The aim was to identify the pressure at which SnS (GeS type) has a volume per atom of 18.9 Å³, within 0.4 Å³. To this end, PBE+D3(BJ) calculations were carried out with the unnamed plane-wave code. No runs are possible at settings other than -2, -1, 0, 2.1, 4.5, 9, 15, 22.5 and 30 GPa.

A first run at 0 GPa gave 23.8 Å³.

The value obtained so far was too high. Since pressure lowers the volume per atom, the search moved to 2.1 GPa, which gave 22.6 Å³.

From a straight line through the two most recent points, the target is expected at about 8.6 GPa. The run at 9 GPa, the nearest available setting, yielded 20.3 Å³.

A straight line through the last two runs reaches the target at about 13.2 GPa. The nearest available setting, 15 GPa, gave 19.1 Å³.

With this value, the target is reproduced within the tolerance, and the search was terminated.